# Adjustment of biaxial strain in the (001) plane to obtain a prescribed density for Li2MnCoAs2 (P-4m2)

This section describes a search for the biaxial strain in the (001) plane that brings the density of Li2MnCoAs2 (P-4m2) to 5.11 g/cm³, with a tolerance of 0.01 g/cm³. All runs use MACE-MPA-0 in MACE 0.3.16. Only the settings -2.4, -1.2, 0, +1.2 and +2.4 % are available for runs.

The search is started at -2.4 %, where 5.26 g/cm³ is found.

So far the result is too high. It is known that stretching a crystal usually lowers its density. The search is therefore moved to 0 %, and 5.11 g/cm³ is obtained.

This is within the tolerance around the target of 5.11 g/cm³, and the search is ended after two runs.